Search over share of Si replaced by Ge for a chosen volume per atom of NiPdIr2Si4 (Pm)

Which share of Si replaced by Ge gives NiPdIr2Si4 (Pm) a volume per atom of 13.7 Å³, within 0.1 Å³? Each run is a PBEsol calculation in VASP 6.6.1. Only the settings 0, 25, 50, 75 and 100 % are open for runs.

First run at 25 %: 14.1 Å³.
This is too high, but one point gives no direction. Trying 0 %, which gives 13.7 Å³.
This meets the target within the tolerance, and no further runs are needed.